Here we have 16 sheets that contain zirconium, and we want the one whose band gap is 3.205 eV, give or take 0.080 eV. The band gap of each candidate gets calculated with PBE+D3(BJ) in GPAW 26.7.0, one after the other.

The table below lists the mean nearest-neighbour distance of each candidate, known from earlier calculations.

| candidate | form | mean nearest-neighbour distance (Å) |
|---|---|---|
| ZrSeS | turned 180°, S over Zr | 2.598 |
| ZrBrN | turned 180°, Br over N | 2.386 |
| ZrHfSeS3 | 2 layers | 2.564 |
| Zr2PtSnS8 | 2 layers | 2.466 |
| ZrMo2S6 | 2 layers | 2.423 |
| ZrTeSe | parallel, Se over Zr | 2.748 |
| Zr2HfS6 | 2 layers | 2.549 |
| ZrHfN2Cl2 | 2 layers | 2.323 |
| ZrHfTiSe6 | single layer | 2.603 |
| Zr2Hf2Te3Se5 | single layer | 2.723 |
| ZrHf2Ti2S10 | 2 layers | 2.459 |
| ZrCl2 | single layer | 2.594 |
| ZrMoTeO8 | 2 layers | 1.809 |
| ZrTiSe2S2 | single layer | 2.499 |
| Zr2HfTeSe5 | 2 layers | 2.690 |
| ZrMoTe2Se2 | single layer | 2.657 |

Earlier results for sheets that contain zirconium show that those with a larger mean nearest-neighbour distance mostly have a smaller band gap, so we use that to choose.

We start with Zr2HfTeSe5, whose band gap comes out as 0.000 eV.

Below the target. Next is ZrMoTeO8, whose mean nearest-neighbour distance is smaller at 1.809 Å, giving 3.181 eV.

That matches 3.205 eV, so the search ends here after two runs.